The aim is to find the share of S replaced by Se at which LiS (P6_3/mmc) has a density of 2.5 g/cm³, within 0.1 g/cm³. Method: PET-OMat-S in UPET. Runs are possible only at the following settings: 0, 25, 50, 75 and 100 %.

First run: 75 %, result 3.3 g/cm³. Too high. One point gives no direction, so the next run is at 25 %, with 2.5 g/cm³. The result lies within the tolerance, so no further run is needed.